### Matching a wanted Fermi velocity within crystals of space group P3m1

Which of 13 crystals of space group P3m1 has a Fermi velocity of 8.462 ×10⁵ m/s, within 0.200 ×10⁵ m/s? The Fermi velocity is calculated with optB86b-vdW in VASP 6.6.1, one candidate at a time. Earlier calculations give the following values of volume per atom for the candidates:

```
candidate,volume per atom (Å³)
InCuAgPd,16.6
HfTeSe,27.4
CuPtIrRu,14.0
InCoAgPd,16.1
TaVC,12.4
AlRh,14.5
FeNiPt,12.9
InAgAuPd,18.0
AlRu,14.3
NbVC,12.5
AlAg,16.7
AlCu,13.8
CuAgIrRu,14.3
```

For crystals of space group P3m1, earlier results link a larger volume per atom mostly to a higher Fermi velocity. The search uses this to choose candidates.

First candidate: AlRu, giving 3.578 ×10⁵ m/s.

This is too low, so a crystal with a larger volume per atom comes next: InAgAuPd, with 18.0 Å³. It gives 8.867 ×10⁵ m/s.

The last two results, joined by a straight line, reach the target at a volume per atom of about 17.7 Å³. Of the remaining crystals, AlAg with 16.7 Å³ is closest. It gives 8.806 ×10⁵ m/s.

Since the value is too high, the search moves to a smaller volume per atom: InCoAgPd (16.1 Å³), giving 2.948 ×10⁵ m/s.

Too low, hence a larger volume per atom. InCuAgPd, at 16.6 Å³, gives 8.473 ×10⁵ m/s.

This crystal meets the target 8.462 ×10⁵ m/s within the tolerance and ends the search after five runs.